For MnAlFe2 (Heusler), runs with SevenNet-l3i5 in SevenNet were used to locate the biaxial strain in the (100) plane that gives a density of 6.95 g/cm³ ± 0.01 g/cm³. Results exist for the settings -0.75, 0, +0.75 and +1.5 % only. Intermediate settings were not computed.

The search begins at 0 %, where the result is 7.01 g/cm³. As stretching a crystal usually lowers its density, and the value obtained so far was too high, the search continued with +0.75 %. The result was 6.95 g/cm³. This value lies within the tolerance of the target, and the search stops after two runs.